From a set of 14 crystals of four elements, a crystal with a band gap of 2.748 eV, within 0.200 eV, is to be found by successive PBEsol calculations with the unnamed code.

Below, the candidates are given with the formation energy known from earlier calculations.

```
candidate   structure  formation energy (eV/atom)
La3Ti2RuO9     P4/mmm                       -2.92
Cu2HIO           Pnma                       -0.41
ScGa2InS6        Imm2                       -0.86
Rb4TaGaF12      P-3m1                       -3.00
K2NbRuO6        Fm-3m                       -1.94
Sr2HfSnO6        I4/m                       -2.88
RbNbWO6          Imma                       -2.46
SiSn2PbO8          P2                       -1.67
AlIn2AsN2          Pm                       -0.13
Zn3CdSO3           Pm                       -1.12
TaWSiC           Pmm2                       -0.09
Ga4SbAsP2       I-42m                       -0.27
CsKNb2O6          R3m                       -2.49
Al2Ga2SbN3       Amm2                       -0.31
```

Among crystals of four elements, a smaller band gap has mostly been found together with a higher formation energy in earlier work. The selection is guided accordingly. The first candidate, Zn3CdSO3, yields a band gap of 0.195 eV. A lower formation energy is sought next because the value is too low, and Rb4TaGaF12, with a formation energy of -3.00 eV/atom, gives 4.279 eV. From a straight line through the two most recent results, a formation energy of about -2.30 eV/atom is expected to meet the target. RbNbWO6 (-2.46 eV/atom) comes closest among those left and gives 2.810 eV. The target of 2.748 eV is thus met by this crystal, and no further candidates were examined.